For CdSnO2 (P2_1/m) I look for the pressure at which the lattice parameter b comes to 3.46 Å, within 0.01 Å, using PBE calculations in VASP. Keep in mind that the only settings I am able to compute are 0, 2, 4 and 8 GPa.

Starting at 8 GPa, I find 3.37 Å.
The value so far is too low. Since pressure usually shortens the lattice parameters, I move to 2 GPa, which gives 3.52 Å.
The linear estimate from the last two runs is about 4.4 GPa. The nearest setting I can use is 4 GPa, and there I obtain 3.46 Å.
That meets the target 3.46 Å within the tolerance, and I stop.

For reference, here are all of these runs in the order I carried them out.

```
pressure (GPa)  b (Å)
8                3.37
2                3.52
4                3.46
```